**A target longitudinal speed of sound: choosing among crystals of four elements**

Suppose we need a longitudinal speed of sound of 5.776 km/s, within 0.090 km/s, and have 11 crystals of four elements to choose from. Using SevenNet-l3i5 in SevenNet, we calculate the longitudinal speed of sound of one candidate after another. From earlier calculations we already know the mean nearest-neighbour distance for each candidate:

| candidate | mean nearest-neighbour distance (Å) |
|---|---|
| HfWMo2N4 (C2/m) | 2.158 |
| AlGaIn2Sb4 (R3m) | 2.754 |
| Sr3ZrRuO7 (I4mm) | 2.167 |
| TiNi2IrSi4 (Pm) | 2.419 |
| Mn2Co4HgGe (R-3m) | 2.460 |
| MgGa4CdO8 (F-43m) | 2.032 |
| HfCo2SiGe (Cmcm) | 2.363 |
| ZrHfTaN3 (P3m1) | 2.221 |
| YScAl2N4 (P2/m) | 2.153 |
| YGaCu2O4 (Imm2) | 1.913 |
| Sr2ScNbO6 (P4/mmm) | 2.160 |

Among crystals of four elements, a larger mean nearest-neighbour distance mostly goes with a lower longitudinal speed of sound, according to earlier results. This helps us choose. Candidate one is HfCo2SiGe, and its longitudinal speed of sound is 5.044 km/s. This lies below the target. A crystal with a smaller mean nearest-neighbour distance comes next, namely ZrHfTaN3 (2.221 Å), and the result is 5.744 km/s. This crystal meets the target within the tolerance, and the search ends after two runs.